# Crystals that contain sulfur: search for a given electronic permittivity

Among 9 crystals that contain sulfur, we looked for an electronic permittivity of 2.4 to within 0.1, calculating one candidate at a time with SG4 in VASP. We did not relax the structures again. They had been relaxed earlier with r2SCAN.

Values of band gap for all candidates were available from earlier calculations:

```
candidate    structure  band gap (eV)
Li3TaSe3S          R3m           2.75
Zn2SeS           I-42d           1.59
MgZn3Se2S2          C2           1.86
MgZnSeS             Cc           2.18
Na3TaSe3S          R3m           2.84
Na2LiTaSe3S         Cm           2.77
Mg3ZnSe2S2          C2           2.45
NaLi2TaSe3S         Cm           2.73
Mg2SeS           I-42d           2.78
```

Earlier results had shown that, for crystals that contain sulfur, the band gap and electronic permittivity mostly move in opposite directions, a larger band gap going with a lower electronic permittivity. This informed the choice.

We started with Li3TaSe3S, which gave 3.3. This was too high, so a crystal with a larger band gap came next: Na3TaSe3S, whose band gap is 2.84 eV. It gave 2.4. This was the crystal we were looking for, so the search ended after two runs.